Screening crystals of space group P-43m by band gap

This search goes through 10 crystals of space group P-43m looking for a band gap of 1.262 eV (tolerance 0.100 eV). Each candidate is calculated on its own, using G0W0@r2SCAN in VASP. Structures come from an earlier relaxation with r2SCAN. The mean atomic mass of each candidate is already known:

| candidate | mean atomic mass (u) |
|---|---|
| Mg3BeSe4 | 50 |
| Hg3PbS4 | 117 |
| HgPb3S4 | 119 |
| BeCd3Se4 | 83 |
| Be3CdSe4 | 57 |
| MgBe3Se4 | 46 |
| CuBC4N4 | 18 |
| GaAl3As4 | 56 |
| GaAl3N4 | 26 |
| Al3GaSb4 | 80 |

For crystals of space group P-43m, past results show mean atomic mass and band gap mostly moving in opposite directions: a higher mean atomic mass, a smaller band gap. That steers the search.

First candidate: HgPb3S4, with a band gap of 0.739 eV.

Too low, so we chose Hg3PbS4, with a lower mean atomic mass of 117 u. It gives 1.264 eV.

This one fits 1.262 eV within the tolerance, so the search ends here after two runs.